Search over the biaxial strain in the (0001) plane for a target strain normal to the plane of ZrTiN2 (P-6m2)

This search looked for the biaxial strain in the (0001) plane that gave ZrTiN2 (P-6m2) a strain normal to the plane of -0.566 %, within 0.060 %. The strain normal to the plane was calculated with PET-OMAD-S, using UPET. Calculations could be done only for the settings -1.5, -0.75, +0.75 and +1.5 %, and no values between or beyond these were available.

The first setting tried was -1.5 %, and the result was 0.709 %. At this point the value was too high. From physics, a crystal that is stretched in a plane usually gets thinner across it. Following this, +0.75 % was run next and gave -0.277 %. The last two runs, joined by a straight line, pointed to about +1.41 %. Since the nearest available setting was +1.5 %, the run was made there. It gave -0.535 %. Since this lay within the tolerance, no further runs were needed, and three runs had been made in total.